Among 9 crystals of four elements, one with an elastic constant C11 of 351.49 GPa, within 10.00 GPa, is sought. Calculations use PET-OMat-S in UPET, one candidate per run.

Volume per atom for each candidate, from earlier calculations:

| candidate | volume per atom (Å³) |
|---|---|
| ZrTa2Nb2N5 (R-3m) | 11.2 |
| GaIn2B2P5 (R3m) | 18.9 |
| Ca2TaFeO6 (P4/mmm) | 12.6 |
| Zn2HgTe2Se (P3m1) | 29.9 |
| Ni2Pd2SiGe (P-6m2) | 13.3 |
| Al6CoAg4Pt (P4/mmm) | 15.5 |
| ZrHfWMo3 (R3m) | 18.3 |
| GdTaP2Cl2 (R-3m) | 22.2 |
| Ca3Ag3BiP2 (P-6) | 22.5 |

For crystals of four elements, earlier results show that those with a larger volume per atom mostly have a lower elastic constant C11. The next candidate is chosen on this basis.

The first candidate is Ni2Pd2SiGe, with an elastic constant C11 of 74.32 GPa. The last value is too low. Moving to a smaller volume per atom, the next candidate is ZrTa2Nb2N5, with 11.2 Å³. It gives 393.28 GPa. By a linear estimate from the last two results, the target lies at a volume per atom near 11.5 Å³. Ca2TaFeO6, at 12.6 Å³, is the closest remaining candidate and gives 345.64 GPa. The target of 351.49 GPa is met by this crystal, and the search stops here.